# A target minimum direct gap among crystals of four elements

The search looks among 9 crystals of four elements for one with a minimum direct gap of 7.0 eV, within 0.1 eV. Each candidate is calculated in turn with G0W0@PBEsol in VASP 6.6.1. All structures were first relaxed with PBEsol. The values were then calculated on these structures.

Each candidate's mean atomic mass is known beforehand, as listed below.

```
candidate  structure  mean atomic mass (u)
Y2ScInN4        P2/m                    49
Cs2MgH2F2     I4/mmm                    47
KLaTi2O6       Fm-3m                    37
Ca2ZrTiO6       P4mm                    32
ZrHfTi2O8      P-4m2                    41
Sc2AlGaO6         R3                    28
CsAgClF       P4/mmm                    74
KLaHf2O6        Amm2                    63
GaInBi2O6      P-6m2                    70
```

The search was guided by earlier results for crystals of four elements. In these, the minimum direct gap is mostly smaller where the mean atomic mass is higher. The first calculation, for Cs2MgH2F2, gives 6.2 eV. This lies below the target. A lower mean atomic mass is needed. KLaTi2O6 has 37 u and gives 3.3 eV. The value for KLaTi2O6 moved away from the target, against expectation. The mean atomic mass is therefore not the whole story. The search goes on. Next, with a lower mean atomic mass: Sc2AlGaO6 (28 u), giving 7.0 eV. The crystal meets the condition. The search took three runs.